### Controlling the phonon-limited hole mobility at 300 K across the stress of AlP (zinc blende) with the strain along [001] under uniaxial stress

We want to find the strain along [001] under uniaxial stress at which the phonon-limited hole mobility at 300 K across the stress of AlP (zinc blende) reaches 150.8 cm²/(V s), within 3.0 cm²/(V s). To answer this, we run PBEsol calculations in Quantum ESPRESSO. For the mobility, the bands were fitted to HSE06 in VASP, and the electron–phonon couplings come from a GGA in Quantum ESPRESSO. The settings open to us are limited to 0, +0.8, +1.6 and +2.4 %, so only these can be considered.

At 0 %, the first calculation yields 96.7 cm²/(V s). Since the first run sat at an extreme setting and gave too low a value, only one direction is left to search. The next run used +0.8 %. It gave 114.8 cm²/(V s). If we draw a straight line through the last two results, it meets the target near +2.39 %. We therefore run at +2.4 %, the closest available setting, and obtain 157.1 cm²/(V s). With the target between the results at +0.8 % and +2.4 %, the next setting is +1.6 %, which lies between them. There the value is 141.7 cm²/(V s). The search ends without a matching setting. The settings +1.6 % and +2.4 % are neighbours, and the target of 150.8 cm²/(V s) lies between their results, but neither result falls within the tolerance. The closer of the two is +2.4 %, with 157.1 cm²/(V s). A straight line between the two results would reach the target at about +2.07 %.